We look for the pressure at which YScAlN3 (C2/m) has a lattice parameter a of 10.70 Å, within 0.01 Å, and run PBE calculations in VASP 6.6.1 to find it. Runs exist only at the following settings: 0, 1.5, 3 and 6 GPa.

A first run at 6 GPa returns 10.57 Å. So far the result is too low. Because pressure usually shortens the lattice parameters, the next run uses 1.5 GPa and obtains 10.66 Å. From a linear estimate through the last two points, the target lies near -0.5 GPa. We take 0 GPa, the nearest setting, and get 10.70 Å. That matches the target of 10.70 Å within the tolerance, and the search ends after three runs.